## Search over strain along [001] under uniaxial stress for the mean nearest-neighbour distance of Mn2Fe2Ni3Pd (P4mm)

Calculations with PBEsol in VASP 6.6.1 were used to find the strain along [001] under uniaxial stress at which the mean nearest-neighbour distance of Mn2Fe2Ni3Pd (P4mm) came to 2.4928 Å, to within 0.0005 Å. Runs were available for -1.5, -0.75, 0, +0.75 and +1.5 %, and only for these.

At -0.75 %, the starting point, the result was 2.4957 Å. The result up to this point was too high, and stretching a crystal usually moves its atoms apart. The search accordingly moved to -1.5 %, where the value was 2.4927 Å. The result lay within the tolerance of the target, so no further runs were made. Interpolated between the runs, exactly 2.4928 Å would have been reached at about -1.475 %.